# Selecting from crystals that contain indium by volume per atom

This brief records a search among 12 crystals that contain indium for a volume per atom of 20.839 Å³ (tolerance 0.600 Å³). Each candidate is calculated in turn with VASP at the r2SCAN level.

Known values of mean atomic mass for the candidates are listed in the following table.

| candidate | structure | mean atomic mass (u) |
|---|---|---|
| InAuSb | P4/nmm | 144.5 |
| InCdAgSe3 | Cc | 95.3 |
| LiInSe2 | I4_1/amd | 69.9 |
| Ga3In2As5 | R3m | 81.3 |
| InCuSn2O6 | Amm2 | 51.2 |
| GaIn3S6 | R3 | 60.7 |
| In2S | Pn-3m | 87.2 |
| Al2In2Sb2AsP | Pm | 79.1 |
| Mg10InTl | C2 | 46.9 |
| ScIn3N4 | P3m1 | 55.7 |
| NbInPt | half-Heusler | 134.3 |
| GaIn3N4 | P3m1 | 58.8 |

Previous calculations on crystals that contain indium show that a larger volume per atom is mostly found together with a higher mean atomic mass. The next candidate is chosen with this in mind.

For the first candidate, Al2In2Sb2AsP, the volume per atom comes out as 28.042 Å³.

Since the value exceeds the target, the next candidate has a lower mean atomic mass. This is InCuSn2O6 (51.2 u), which yields 13.412 Å³.

From the last two results, a straight line indicates a mean atomic mass of roughly 65.4 u. LiInSe2, whose mean atomic mass of 69.9 u is nearest among those left, gives 21.933 Å³.

The straight line through the two most recent results reaches the target near a mean atomic mass of 67.5 u. GaIn3S6, with 60.7 u, is the closest candidate left. Its result is 21.225 Å³.

This candidate satisfies the target within the tolerance, which completes the search after four runs.